The question here is at which share of Se replaced by Te the effective hole mass of ZnBe3Se3S (R3m) reaches 0.412 mₑ, within 0.004 mₑ. I answer it with calculations using r2SCAN+rVV10 in the unnamed plane-wave code. The setup allows runs at 0, 33.3, 66.7 and 100 %, with no settings in between or beyond these.

First run: at 100 %, the value is 0.321 mₑ. The starting point was the extreme setting, and the value it produced was too low. Because no setting lies further out, the remaining candidates are all on one side. Running 33.3 % gives 0.369 mₑ.

Closer, but not there yet. I continue to 0 % and get 0.410 mₑ. With this result inside the tolerance, the search is complete after three runs.